### Screening crystals that contain gallium by formation energy

Which of 15 crystals that contain gallium has a formation energy of -1.9413 eV/atom, within 0.1000 eV/atom? I worked through them one at a time with r2SCAN calculations in the unnamed plane-wave code.

Earlier calculations give the mean nearest-neighbour distance of each candidate, listed in the table below.

```
candidate                mean nearest-neighbour distance (Å)
Mg2GaAuS4 (I-42m)                                     2.3541
Al3GaInAs5 (R3m)                                      2.4698
Sr2GaSbO6 (P4/mmm)                                    2.0909
Ga3In3Sb2As2P2 (Pmn2_1)                               2.5111
GaIn2AsP2 (Cm)                                        2.4884
ScGaO3 (P6_3cm)                                       1.9594
AlGaIn2P4 (Cm)                                        2.4123
GaAlAs2 (P3m1)                                        2.4537
GaCu2 (I4/mmm)                                        2.5349
Al4GaN5 (R-3m)                                        2.0311
LiGaTe2 (R3m)                                         2.5954
Al3GaP4 (P-43m)                                       2.3696
Al3GaSb2AsP (Pm)                                      2.4739
Al6GaInAs8 (Imm2)                                     2.4667
Ba2Sc3GaO8 (P3)                                       2.0361
```

For crystals that contain gallium, earlier results show that those with a larger mean nearest-neighbour distance mostly have a higher formation energy, so I used that to guide the choice. I began with Al3GaSb2AsP. Its formation energy comes out at -0.4017 eV/atom. This is too high, so a crystal with a smaller mean nearest-neighbour distance is next: Sr2GaSbO6, with 2.0909 Å. It gives -2.4290 eV/atom. To bring the value up, Mg2GaAuS4 is chosen for its larger mean nearest-neighbour distance (2.3541 Å). Result: -1.0727 eV/atom. So the search ends without a result this time. Given what I've computed and the rule I followed, a mean nearest-neighbour distance between 2.0909 Å and 2.3541 Å is what I'd need, but there's no untried candidate left in that range. The value that came closest was that of Sr2GaSbO6, -2.4290 eV/atom, and that was after three runs.